Question for this entry: at which pressure does the mean nearest-neighbour distance of WSiO5 (I4mm) come to 1.727 Å (within 0.001 Å)? I answer it with PBE runs in the unnamed code. The settings open to me are 0, 1.5, 3 and 6 GPa, and nothing else.

I started at 6 GPa and got 1.705 Å. Result is too low. From physics, pressure usually brings the atoms closer together. Next I ran 1.5 GPa, and it gave 1.721 Å. Drawing a straight line through the last two points puts the target near −0.2 GPa. At 0 GPa, the nearest available, the result is 1.727 Å. Good enough: the result is within tolerance, and I made three runs in total.